Using LAK in VASP, I look for the biaxial strain in the (11-20) plane at which Al2O3 (R-3c) reaches a band gap of 7.59 eV, within 0.02 eV. I used structures that had already been relaxed with r2SCAN. I can run calculations only at the following settings: -0.75, 0, +0.75 and +1.5 %.

Run one, at 0 %: 7.51 eV. That is too low, and one run does not show which way to go, so I try +1.5 %. It gives 7.17 eV. Wrong direction. I switch to -0.75 % on the other side and get 7.60 eV. This result lies within the tolerance of the target, and I stop after three runs. Exactly 7.59 eV would lie at roughly -0.667 %, interpolating between runs.